The question is which of 16 crystals of space group Cm reaches a band gap of 0.757 eV, with a tolerance of 0.100 eV. Candidates are calculated individually with revPBE in SIESTA. The calculations use geometries relaxed earlier with PBEsol.

The mean atomic mass is already known for every candidate and is listed below.

| candidate | mean atomic mass (u) |
|---|---|
| Y2Sc2GaN5 | 40.75 |
| Al2GaIn3As3P3 | 65.49 |
| Y3AlO6 | 38.97 |
| Nb3W3C5 | 80.94 |
| Hf4Se3S5 | 92.60 |
| Pt2SiGe3 | 106.02 |
| Ge2Sb2Te5 | 114.09 |
| ZrCu | 77.39 |
| Ni2SbAs | 78.52 |
| La3Al3N2O6 | 44.41 |
| ScAl4InN6 | 29.31 |
| SiGe3Pb2 | 110.06 |
| HfNb3O8 | 48.77 |
| Y2Sc2InN5 | 45.26 |
| Y2Sc2AlN5 | 36.47 |
| AlGaInAs3 | 72.72 |

The candidates are crystals of space group Cm. For such crystals of space group Cm, earlier results link a higher mean atomic mass with a smaller band gap in most cases. The choice relies on this link.

The first calculation, for ZrCu, yields a band gap of 0.000 eV. Since the value is below the target, a crystal with a lower mean atomic mass is chosen next. This is Al2GaIn3As3P3 (65.49 u), which gives 1.255 eV. Joining the two most recent results by a straight line indicates a mean atomic mass of about 70.21 u. Among those left, AlGaInAs3 (72.72 u) lies nearest and gives 0.807 eV. This is within the tolerance. The search ends after three runs with this crystal.